### Screening crystals that contain strontium by formation energy

Using PBE in SIESTA, we work through 10 crystals that contain strontium, one at a time, in search of a formation energy of -3.053 eV/atom within 0.100 eV/atom. The table below collects the volume per atom of every candidate from earlier calculations.

\begin{tabular}{lrr}
\hline
candidate & structure & volume per atom (Å³) \\
\hline
BaSrAsI & R3m & 39.646 \\
SrAl2Ga2 & C2/m & 22.198 \\
BaSr2Ta3O9 & P4/mmm & 13.574 \\
SrLaAlO4 & I4mm & 13.024 \\
Ba2SrHf3O9 & P-3m1 & 14.655 \\
Sr2HfSnO6 & Pmna & 14.021 \\
SrIn2SbP & P6\_3mc & 31.181 \\
SrPtSb & P-6m2 & 27.463 \\
BaSrPI & R3m & 38.060 \\
Sr2HfO4 & Pbam & 15.245 \\
\hline
\end{tabular}

The choice follows a trend from earlier results for crystals that contain strontium: where the volume per atom is larger, the formation energy is mostly higher as well.

We begin with Sr2HfSnO6, which gives -2.853 eV/atom. The result is too high. A smaller volume per atom points to SrLaAlO4, with 13.024 Å³, and the calculation gives -3.211 eV/atom. The result is too low. A larger volume per atom points to BaSr2Ta3O9, with 13.574 Å³, and the calculation gives -3.064 eV/atom. With this value within the tolerance, the search has found its crystal after three runs.